I searched 10 crystals of space group P4/mmm that contain oxygen for one with a Young's modulus of 193 GPa, allowing 5 GPa either way. The Young's modulus of each candidate came from a separate MACE-MPA-0 calculation in MACE.

The table below lists the formation energy for each candidate, as known from earlier calculations.

| candidate | formation energy (eV/atom) |
|---|---|
| LaScAl2O6 | -3.23 |
| RbScHf2O6 | -3.17 |
| Ba4Zr3SnO12 | -3.12 |
| RbLaHf2O6 | -3.43 |
| Mg2ZnSnO4 | -1.79 |
| RbYHf2O6 | -3.30 |
| PrTiSO2 | -2.55 |
| Ba3Zr2SnO9 | -3.03 |
| HfNbPb2O6 | -2.39 |
| ZrHgSeO2 | -1.75 |

Among crystals of space group P4/mmm that contain oxygen, a higher formation energy has mostly gone with a lower Young's modulus in earlier results. I used that to guide the choice.

For the first run I took RbYHf2O6, and the result is 219 GPa.

This is more than the target, which points toward a higher formation energy. Ba3Zr2SnO9, with -3.03 eV/atom, gives 209 GPa.

The last two results, joined by a straight line, reach the target at a formation energy near -2.60 eV/atom. PrTiSO2 is the nearest remaining candidate, at -2.55 eV/atom, and comes out at 125 GPa.

So the search ends here with no hit. It is worth seeing how that conclusion is reached. The results and the guiding rule together say the wanted crystal should have a formation energy between -3.03 eV/atom and -2.55 eV/atom, and when I checked the candidates we had not run yet, none of them fell between those values. The closest result was Ba3Zr2SnO9's, at 209 GPa.